We want to know at what biaxial strain in the (0001) plane the density of NaInO2 (R-3m) comes to 5.490 g/cm³, give or take 0.009 g/cm³. To find out, we run PBEsol in Quantum ESPRESSO 7.5. Calculations are limited to this set: 0, +0.8, +1.6 and +2.4 %.

The first run, at +0.8 %, gives 5.613 g/cm³.

A value that is too high has to be corrected, and because stretching a crystal usually lowers its density, the correction means going to +2.4 %. That run gives 5.494 g/cm³.

That falls within the tolerance, so the search is finished.